We want the lattice parameter a of NbVS4 (Cmmm) to be 8.1758 Å, within 0.0090 Å. The question is which pressure gives this. Calculations with PET-OMat-S in UPET 0.3.1 answer it. The runs can be done at 0, 2, 4 and 8 GPa. No other settings are possible.

We start at 0 GPa. The result is 8.3454 Å. We have a value that is too high. It is known that pressure usually shortens the lattice parameters. This points to 4 GPa as the next setting. That run gives 8.2512 Å. By a linear estimate, the target is reached at about 7.2 GPa. We take 8 GPa, the nearest setting. The run gives 8.1733 Å. The target of 8.1758 Å is reached within the tolerance. The search ends after three runs.